Crystals that contain aluminium: locating a target minimum direct gap

Problem: find one of 10 crystals that contain aluminium with a minimum direct gap of 2.51 eV, allowing 0.08 eV. Calculations use DSH in VASP, one candidate at a time. These calculations start from structures relaxed with HSE06.

Known values of the mean atomic mass for the candidates are as follows.

```
candidate      structure  mean atomic mass (u)
AlInP2              P3m1                  50.9
AlSb         zinc blende                  74.4
InAlSb2             P3m1                  96.3
InAlN2              P3m1                  42.5
Al4GaSb2As3        I-4m2                  64.6
LaAlAu2O4           C2/m                  78.0
LaAlCu2O4           C2/m                  44.6
Al4GaAs3P2         I-4m2                  46.4
AlInAs2             P3m1                  72.9
AlBN2                R3m                  16.5
```

For crystals that contain aluminium, earlier results indicate that the minimum direct gap is mostly smaller where the mean atomic mass is higher. The choice of candidates follows this trend.

The first candidate is AlBN2. Its minimum direct gap comes out as 6.14 eV. The result exceeds the target. We therefore choose AlSb, whose mean atomic mass is higher (74.4 u), and obtain 2.32 eV. Linear estimate from the last two points: a mean atomic mass of about 71.5 u. The closest remaining candidate is AlInAs2, at 72.9 u, which gives 1.43 eV. Contrary to the expected trend, AlInAs2 lies further from the target. The mean atomic mass alone does not decide the outcome, and we proceed. With the result below the target, AlInP2 follows, having a mean atomic mass of 50.9 u, which is lower. Its result is 2.52 eV. The search therefore ends with this crystal.